10 crystals of space group P-6m2 that contain oxygen. Looking for a minimum direct gap of 4.0 eV (within 0.1 eV). One calculation per candidate, r2SCAN in GPAW. Geometry came from an earlier relaxation with PBEsol, not with the method used here.

Table of candidates with their known mean atomic mass:

| candidate | mean atomic mass (u) |
|---|---|
| AlGaIn2O6 | 42.2 |
| MgZnO2 | 30.4 |
| Sc2AlInO6 | 32.8 |
| LuSc2AlO6 | 38.8 |
| LaScO3 | 46.4 |
| Y2GaInO6 | 45.8 |
| LaYO3 | 55.2 |
| Sc2AlGaO6 | 28.3 |
| LaAlO3 | 42.8 |
| YSc2AlO6 | 30.2 |

Earlier results on crystals of space group P-6m2 that contain oxygen: as the mean atomic mass rises, the minimum direct gap mostly falls. A higher mean atomic mass usually means a smaller minimum direct gap. This guides which candidate to try.

Run 1 is Y2GaInO6. Its minimum direct gap comes out at 3.2 eV. This is below the target, so a crystal with a lower mean atomic mass is next: Sc2AlInO6, with 32.8 u. It gives 3.3 eV. Under target, so lower mean atomic mass next. Candidate Sc2AlGaO6, mean atomic mass 28.3 u. Result: 4.0 eV. The crystal we looked for is found. The search ends.